The question is which of 12 crystals that contain zirconium has a band gap of 1.82 eV, within 0.10 eV. Candidates were calculated one after another with PBEsol using CP2K. Prior to these calculations, the structures were relaxed with PBE. The mean atomic mass of each candidate is already known and is listed below.

| candidate | structure | mean atomic mass (u) |
|---|---|---|
| BaSrZr2S6 | P-6m2 | 60 |
| ZrHfO4 | P2_1/c | 56 |
| Ba4ZrHfSn2O12 | I4/mmm | 62 |
| ZrO2 | Pca2_1 | 41 |
| ZrHfGe2O8 | I-4 | 45 |
| ZrTa4C5 | R-3m | 88 |
| ZrNbSiGe | R3m | 71 |
| ZrGe3O8 | Pmmm | 36 |
| ZrHfTi2O8 | P422 | 41 |
| ZrHfO4 | R-3m | 56 |
| Ba3ZrSnPbO9 | Amm2 | 65 |
| SrCaZr2O6 | Amm2 | 41 |

The selection was guided by earlier results for crystals that contain zirconium, in which a higher mean atomic mass is mostly accompanied by a smaller band gap.

A value of 3.51 eV was obtained for the first candidate, SrCaZr2O6. A crystal with a higher mean atomic mass was needed after this high value, and ZrHfO4 (P2_1/c), at 56 u, was calculated, giving 3.56 eV. Contrary to expectation, the result for ZrHfO4 (P2_1/c) lies further from the target, so the mean atomic mass alone is not decisive. Further candidates were then calculated. As the value exceeded the target, ZrNbSiGe, whose mean atomic mass is higher at 71 u, was calculated next and gave 0.00 eV. Drawing a straight line through the last two results gives a mean atomic mass of about 63 u. Calculation of Ba4ZrHfSn2O12, the nearest remaining candidate at 62 u, yielded 1.87 eV. The result matches the target of 1.82 eV, and the search among the crystals was ended.